### How the strain along [100] under uniaxial stress can be chosen to give Ba4TaGaO8 (C2/m) a set density

Our aim is to find the strain along [100] under uniaxial stress at which Ba4TaGaO8 (C2/m) has a density of 6.680 g/cm³, within 0.004 g/cm³. To this end we carry out a series of MACE-MPA-0 calculations in MACE. Here the choice is limited: a run can be performed at 0, +1.2, +2.4 and +3.6 %, and at no other setting.

We begin at 0 %, where the calculation yields 6.732 g/cm³. So far the result is too high. Physics tells us that stretching a crystal usually lowers its density, and following that hint we move to +1.2 %, where the value comes out at 6.706 g/cm³. By a linear estimate from the last two runs, the target should lie at about +2.4 %. The run at +2.4 %, the nearest setting available, gives 6.679 g/cm³. That falls within the tolerance, so no further runs are needed, and the search is complete after three runs.